Question: which of 11 films with (11-20) faces reaches an electron affinity of 3.8 eV, to within 0.1 eV? Candidates are run one after another with HSE06+D3(BJ) in VASP. For the structures, we relied on a prior relaxation with PBEsol. Earlier calculations give the band gap of each candidate, listed below.

```
candidate,crystal structure,film,band gap (eV)
MgO(11-20),wurtzite,8.3 Å,4.575
GaInSbP(11-20),P3m1,8.4 Å,1.730
ZnSe(11-20),wurtzite,11.9 Å,3.052
Li2Ag2BrCl3(11-20),R3m,9.5 Å,3.760
AlGaPN(11-20),P3m1,3.5 Å,3.551
MgGeN2(11-20),P3m1,9.6 Å,1.973
Al4C3(11-20),R-3m,5.0 Å,0.893
GaInSb2(11-20),R3m,6.7 Å,0.501
SrCaO2(11-20),P-6m2,5.1 Å,1.772
Al2PN(11-20),R3m,10.3 Å,1.581
AlGaSbP(11-20),P3m1,6.1 Å,1.033
```

Earlier results for films with (11-20) faces show that those with a larger band gap mostly have a smaller electron affinity. This helps decide which candidate to try next.

We start with SrCaO2(11-20), which gives 1.4 eV.

Since that is too low, we pick Al4C3(11-20), whose band gap is smaller at 0.893 eV. Its result is 4.2 eV.

Drawing a straight line through the last two points, the target should sit near a band gap of 1.019 eV. AlGaSbP(11-20) is nearest among those left, with 1.033 eV, and comes out at 4.4 eV.

That went the wrong way: AlGaSbP(11-20) is further from the target, which shows that the band gap doesn't decide everything. We carry on. Since that is too high, we pick GaInSbP(11-20), whose band gap is larger at 1.730 eV. Its result is 3.6 eV.

A linear estimate from the last two results points to a band gap of about 1.556 eV. The closest remaining candidate is Al2PN(11-20), at 1.581 eV, and it gives 3.8 eV.

This is the crystal the search was after, found after five runs.